The biaxial strain in its plane at which the band gap of V2O5 (single layer) comes to 1.535 eV, within 0.007 eV, is sought. Calculations were performed with PBE in Quantum ESPRESSO 7.5. No settings other than -0.75, 0, +0.75 and +1.5 % were considered in the calculations.

The first run, at +1.5 %, gives 1.504 eV. The extreme setting used first gave too low a value. Consequently, only the settings on one side were left to be tried, and the run with 0 % followed, yielding 1.585 eV. A linear estimate through the last two results gives about +0.93 %. The closest available setting, +0.75 %, is used next and yields 1.534 eV. The deviation from the target is within the tolerance. The search was therefore closed.